Searching over the biaxial strain in the (100) plane for a chosen minimum direct gap of Pb4TeSeS2 (Pm)

Which biaxial strain in the (100) plane brings the minimum direct gap of Pb4TeSeS2 (Pm) to 0.59 eV, give or take 0.01 eV? The calculations below, done with rev-vdW-DF2 in Quantum ESPRESSO 7.5, settle it. Settings other than 0, +0.75, +1.5 and +2.25 % could not be run, so only those values are covered.

The first run, at 0 %, gives 0.38 eV.

With the first run at the end of the range already too low, the search could only move one way. Running +1.5 % gave 0.56 eV.

Since the change was in the right direction but too small, +2.25 % comes next, with 0.60 eV.

That is within tolerance of the target, so the search stops here.

Between the runs, an interpolation puts exactly 0.59 eV at roughly +2.062 %.